Here the task is to find, among 11 crystals of space group Imm2, a crystal with a band gap of 1.3 eV, within 0.1 eV. The band gap is calculated in CP2K 2026.2 with PBE, candidate by candidate. All structures used here had first been relaxed with PBEsol. The following table gives the known mean atomic mass of every candidate.

| candidate | mean atomic mass (u) |
|---|---|
| MnCd2S3 | 63 |
| TiTa2Al8Mo | 60 |
| ZrHfTiSiO8 | 39 |
| AlGa4In2P7 | 54 |
| HfTiNbN3 | 60 |
| Nb2GeS | 73 |
| TiZn2Ni2SiO8 | 32 |
| AlGa2N3 | 35 |
| NiIrRuSi6 | 58 |
| Nb2P2SeS | 60 |
| Al3GaSbAs3 | 62 |

Since earlier results for crystals of space group Imm2 mostly pair a higher mean atomic mass with a smaller band gap, the candidates are chosen accordingly.

First, ZrHfTiSiO8 is calculated. Its band gap comes out as 2.3 eV.

To bring the value down, a crystal with a higher mean atomic mass is needed. AlGa4In2P7, with 54 u, gives 1.4 eV.

This crystal meets the target, and the search ends after two runs.